We look for the strain along [100] under uniaxial stress at which Sb2Se2O (P4/nmm) has a volume per atom of 21.92 Å³, within 0.01 Å³. All runs use SevenNet-0+D3(BJ) in SevenNet. At present, runs can be done only at -3, -2, -1 and 0 %.

Run 1 at 0 % gives 22.02 Å³. It is known that stretching a crystal usually gives it more volume. With the value too high, the next setting is -1 %, and it gives 22.00 Å³. Right direction, too short a step. We continue to -3 % and get 21.93 Å³. The result meets the target of 21.92 Å³ within tolerance, and the search is complete.